Among 10 crystals of space group I-42d that contain selenium, we look for one with a band gap of 1.7 eV, within 0.1 eV, calculating each candidate separately with HSE06 in VASP 6.6.1. Structural relaxation was done beforehand, with PBEsol.

Already available for all candidates is the mean atomic mass, shown in the table.

\begin{tabular}{lr}
\hline
candidate & mean atomic mass (u) \\
\hline
SnSe2 & 92.22 \\
LiTlSe2 & 92.32 \\
LiGaSe2 & 58.65 \\
TlCuSe2 & 106.47 \\
MgCdSe2 & 73.66 \\
CuBSe2 & 58.07 \\
GeSe2 & 76.86 \\
LiInSe2 & 69.93 \\
AlCuSe2 & 62.12 \\
AlAgSe2 & 73.20 \\
\hline
\end{tabular}

Within crystals of space group I-42d that contain selenium, those with a higher mean atomic mass have mostly shown a smaller band gap in earlier results, and this guides the search. First in line is LiGaSe2, with a calculated value of 3.2 eV. Too high. A higher mean atomic mass should help, so SnSe2 (92.22 u) comes next and yields 1.9 eV. A linear estimate based on the last two results points to a mean atomic mass of about 97.38 u, and LiTlSe2, the nearest remaining candidate at 92.32 u, yields 1.7 eV. This crystal is the one that was looked for, and the search ends here.